# Biaxial strain in the (0001) plane and the strain normal to the plane of In8P3N5 (P3m1)

We seek the biaxial strain in the (0001) plane at which In8P3N5 (P3m1) has a strain normal to the plane of 1.034 %, within 0.300 %. The answer comes from PET-OMat-S+D3(BJ) calculations in UPET 0.3.1. Only the settings -3, -1.5, +1.5 and +3 % are available for runs.

A first run at -3 % gives 2.493 %. The current result is too high. Because a crystal that is stretched in a plane usually gets thinner across it, the search turned to +1.5 %, which gave -1.239 %. Drawing a straight line through the last two results gives about -1.2 %. The run at -1.5 %, the nearest setting, yields 1.239 %. This is close enough to the target of 1.034 %. The search stops here.